**Determination of the thickness of a film with (100) faces that yields a prescribed electron affinity in CdCu2GeSe4 (I-42m)**

For CdCu2GeSe4 (I-42m), the thickness of a film with (100) faces giving an electron affinity of 4.5 eV within 0.1 eV is searched for, using PBEsol as implemented in GPAW 26.7.0. The settings considered here are restricted to 5.7, 8.6, 11.5 and 14.3 Å.

Starting at 14.3 Å, the calculation gives 5.0 eV. The first calculation used the setting at one end of the range and gave a value above the target. The search was accordingly restricted to the remaining side, where 11.5 Å yielded 4.9 eV. The change was in the correct direction but insufficient. A run further on, at 8.6 Å, yields 4.8 eV. Although the value moved toward the target, it did not reach it, and the search is continued at 5.7 Å, which gives 4.5 eV. This lies within the tolerance, and the search was concluded after four runs.